**Density screening across crystals of space group F-43m that contain oxygen**

The task is to find which of 9 crystals of space group F-43m that contain oxygen has a density of 5.83 g/cm³, within 0.10 g/cm³. Single-candidate runs with SevenNet-0 in SevenNet 0.13.0 are used. The mean atomic mass of each candidate is already known:

| candidate | mean atomic mass (u) |
|---|---|
| LiLaTiNbO6 | 38.26 |
| ZnIn4HgO8 | 60.95 |
| KEuHfWO6 | 64.94 |
| CsLaTiNbO6 | 50.86 |
| LiEuHfWO6 | 61.72 |
| CaNbSnPbO6 | 55.49 |
| NaEuHfWO6 | 63.33 |
| MgAl4CuO8 | 23.13 |
| SrMgHfTiO6 | 43.43 |

In earlier results for crystals of space group F-43m that contain oxygen, mean atomic mass and density mostly rise together, with a higher mean atomic mass corresponding to a higher density. Candidates are chosen accordingly.

Run 1: MgAl4CuO8, density 3.94 g/cm³. The result is too low. SrMgHfTiO6, with a higher mean atomic mass of 43.43 u, follows and gives 5.64 g/cm³. Since the result falls short of the target, the search turns to CsLaTiNbO6, whose mean atomic mass is higher, at 50.86 u. Its result is 6.28 g/cm³. Search ended without a match. From the results obtained and the search rule, the wanted crystal should have a mean atomic mass between 43.43 u and 50.86 u. No untried candidate falls in this interval. Closest result: SrMgHfTiO6, with 5.64 g/cm³.